Using HSE06 in the unnamed plane-wave code, we look for the share of Pt replaced by Au at which the density of TiPt8 (I4/mmm) comes to 18.822 g/cm³, with a tolerance of 0.100 g/cm³. We can only run the calculations at 0, 37.5, 50, 87.5 and 100 %.

The first run, at 87.5 %, gives 17.413 g/cm³. We are below the target but cannot yet tell which way to go, so we run at 100 % as well. This gives 17.230 g/cm³. The last step goes in the wrong direction, so we try 37.5 %, on the other side. This gives 18.842 g/cm³. The search stops here, with three runs in total, because this value matches 18.822 g/cm³ closely enough. Interpolation between the runs places the exact value of 18.822 g/cm³ at about 38.2 %.